Biaxial strain in the (0001) plane and the in-plane stress of SnSeS (P3m1)

Target: an in-plane stress of −1.78 GPa (within 0.20 GPa) for SnSeS (P3m1). The biaxial strain in the (0001) plane is varied and each setting is calculated with PBE+D3(BJ) in VASP. Calculations are available only at -1.6, -0.8, +0.8 and +1.6 %.

The search begins at −1.6 % with a result of −2.22 GPa. So far the value is too low. It is known that more stretching needs more tensile stress. Accordingly −0.8 % is tried next and yields −1.07 GPa. No available setting meets the target. The neighbouring settings −1.6 % and −0.8 % bracket −1.78 GPa, yet both results fall outside the tolerance. Setting −1.6 % comes closest with −2.22 GPa, and linear interpolation places the target near −1.29 %.